The aim is to find, among 15 crystals of four elements, one with a formation energy of −2.2464 eV/atom to within 0.1000 eV/atom. Each candidate was calculated in turn with revPBE in GPAW. Previous calculations provide the mean nearest-neighbour distance for every candidate, listed below.

| candidate | structure | mean nearest-neighbour distance (Å) |
|---|---|---|
| LuAl2GaO6 | R3 | 1.956 |
| ScAl2GaN4 | P3m1 | 1.953 |
| SrHfAl2O6 | P4/mmm | 2.008 |
| LaYAl2O6 | R32 | 2.017 |
| ZrTaCN | P3m1 | 2.250 |
| AlGaInN3 | Imm2 | 2.108 |
| HfNiRuSi2 | I-4m2 | 2.456 |
| YAl2GaO6 | R3 | 1.974 |
| SrCaSn2O6 | Fm-3m | 2.223 |
| BaHfAl2O6 | P4/mmm | 2.027 |
| MgPb2SeS2 | Immm | 2.850 |
| ScAlAsP | Pmm2 | 2.490 |
| ZrZnAgC2 | I-4m2 | 2.146 |
| CaHfAl2O6 | P4/mmm | 1.997 |
| Zn2SiGeP4 | I-4 | 2.326 |

Going by earlier results for crystals of four elements, candidates with a larger mean nearest-neighbour distance should mostly have a higher formation energy, so the choice is made on that basis.

The first candidate is BaHfAl2O6, with a formation energy of −2.5940 eV/atom. The result is below the target, so we moved to ZrZnAgC2, whose mean nearest-neighbour distance is larger at 2.146 Å. It gives 0.4093 eV/atom. That is too high, so next is a crystal with a smaller mean nearest-neighbour distance: AlGaInN3, at 2.108 Å. It gives −0.0255 eV/atom. The search ends without a match. Judging by the results so far and the rule that guided the search, the crystal sought should have a mean nearest-neighbour distance between 2.027 Å and 2.108 Å, but none of the untried candidates falls within that range. The closest result was that of BaHfAl2O6, at −2.5940 eV/atom.